## Matching a target effective hole mass within crystals that contain zinc

One at a time, candidates from 14 crystals that contain zinc are calculated with PBEsol in Quantum ESPRESSO, until one shows an effective hole mass of 0.288 mₑ within 0.040 mₑ.

The candidates and their minimum direct gap, as found in earlier calculations, are as follows.

| candidate | structure | minimum direct gap (eV) |
|---|---|---|
| ZnAlAsSe | R3m | 1.32 |
| MgZn4O5 | R3m | 0.92 |
| ZnCd3Te4 | P-43m | 0.74 |
| Li2ZnGeO4 | C2/m | 2.87 |
| MgZn4O5 | I-4 | 1.14 |
| MgZn4Cd3O8 | P3m1 | 0.32 |
| MgZn2Se2S | I-4m2 | 1.83 |
| MgZn2Te3 | P3m1 | 1.32 |
| CsZnP | P-6m2 | 0.88 |
| CaZn2O3 | I4/mmm | 1.86 |
| MgSc4ZnSe8 | F-43m | 0.43 |
| ZnBe2N2 | P-3m1 | 3.66 |
| MgZn2Cd3S6 | P3m1 | 1.34 |
| Ba2ZnB2O6 | R-3m | 3.69 |

For crystals that contain zinc, earlier results suggest that the effective hole mass is mostly larger where the minimum direct gap is larger. The choice of candidates follows this trend.

1. The search starts with MgZn2Cd3S6, whose effective hole mass comes out as 0.441 mₑ.
2. Since the value is too high, the search turns to a smaller minimum direct gap, choosing MgZn4O5 (R3m) (0.92 eV). It gives 0.551 mₑ.
3. The result for MgZn4O5 (R3m) moved away from the target, against the rule of thumb, so the minimum direct gap is not all that counts. The search continues. Since the value is too high, the search turns to a smaller minimum direct gap, choosing MgZn4Cd3O8 (0.32 eV). It gives 0.273 mₑ.

Since the value is within the tolerance, this crystal is the answer, and no further crystals need to be checked.